**Target volume per atom among crystals of the CsCl type that contain platinum**

One candidate at a time, MACE-MPA-0 calculations in MACE give the volume per atom of 9 crystals of the CsCl type that contain platinum, until one reaches 12.9 Å³ within 0.2 Å³.

For all candidates, the mean atomic mass is known beforehand:

| candidate | mean atomic mass (u) |
|---|---|
| MnPt | 125.01 |
| TaPt | 188.01 |
| NbPt | 143.99 |
| CoPt | 127.01 |
| PtBi | 202.03 |
| FePt | 125.46 |
| LiPt | 101.01 |
| VPt | 123.01 |
| HfPt | 186.79 |

Among crystals of the CsCl type that contain platinum, a higher mean atomic mass has mostly gone with a larger volume per atom in earlier results. The search uses this as a guide.

1. The volume per atom of HfPt, the first candidate, comes out as 18.5 Å³.
2. Too high, so we move to a lower mean atomic mass: VPt, with 123.01 u, gives 15.1 Å³.
3. To lower the result, LiPt is chosen for its lower mean atomic mass of 101.01 u. It gives 12.9 Å³.

This is within tolerance of the target, 12.9 Å³, so this crystal is the one sought. The search took three runs.